Biaxial strain in the (0001) plane required for a target mean nearest-neighbour distance in V2SiS2N2 (P-6m2)

The biaxial strain in the (0001) plane at which the mean nearest-neighbour distance of V2SiS2N2 (P-6m2) reaches 2.0546 Å, within 0.0020 Å, is sought by calculations with PBEsol in Quantum ESPRESSO. Only the settings -2.4, -1.6, -0.8 and 0 % are available for runs.

The search is started at 0 %, where 2.0609 Å is obtained. The value obtained so far is too high. Since stretching a crystal usually moves its atoms apart, -1.6 % was run next, and 2.0417 Å was obtained. The last two runs, joined by a straight line, point to about -0.52 %. The nearest setting that can be used is -0.8 %, where 2.0512 Å is found. 2.0546 Å is bracketed by the results for -0.8 % and 0 %, two neighbouring settings, but neither result is within the tolerance, so no setting is found. The nearest result, 2.0512 Å, was obtained for -0.8 %. Interpolation along a straight line between the two gives about -0.52 %.